Target for this series: a mean nearest-neighbour distance of 2.190 Å for TiTa3VC5 (I4mm), within 0.001 Å, by adjusting the strain along [001] under uniaxial stress. Calculations are done with PBE in VASP 6.6.1. Calculations could be carried out only at the following settings: 0, +0.75, +1.5 and +2.25 %.

The series began at 0 %, with a result of 2.164 Å. The present result is too low, and because stretching a crystal usually moves its atoms apart, the appropriate side of the range is clear. The next run, at +1.5 %, returned 2.186 Å. The target was approached but not reached. The next run was therefore made further along, at +2.25 %, and it gave 2.190 Å. The result agrees with the target of 2.190 Å within the tolerance, so no further runs are needed. The search took three runs.